Among 12 crystals of four elements, we seek one whose density equals 6.04 g/cm³ within 0.10 g/cm³, evaluating the candidates one after another with PBE in VASP.

The table below gives the known mean atomic mass of each candidate.

```
candidate             mean atomic mass (u)
GaIn3SbN (P4/mmm)                       92
Y2SiClF (P3m1)                          52
ZnCd3Se2S2 (Fmm2)                       78
Al2Ge3B3N (P4/mmm)                      35
MgMnSi2N4 (P2_1)                        24
GaSbTeSe2 (P6_3/mmc)                    95
BaPtPbSe3 (P3m1)                       129
ScBSbP3 (P4/mmm)                        45
ZrAl3B3N (C2/m)                         27
AgSn2SeI3 (R3m)                        115
ZnCdSe4S2 (P6/mmm)                      70
InCdS2O (P4/mmm)                        61
```

Earlier results for crystals of four elements show that those with a higher mean atomic mass mostly have a higher density, and this guided the choice of candidates.

The first candidate is ZnCdSe4S2, whose density comes out as 3.60 g/cm³.

Since the result lies below the target, we turn to a crystal with a higher mean atomic mass, namely BaPtPbSe3 (129 u), which yields 7.82 g/cm³.

From the last two results, a linear estimate suggests a mean atomic mass of about 104 u. Among the remaining crystals, GaSbTeSe2 (95 u) lies nearest and gives 6.04 g/cm³.

This is the crystal that was sought, and the search ends here.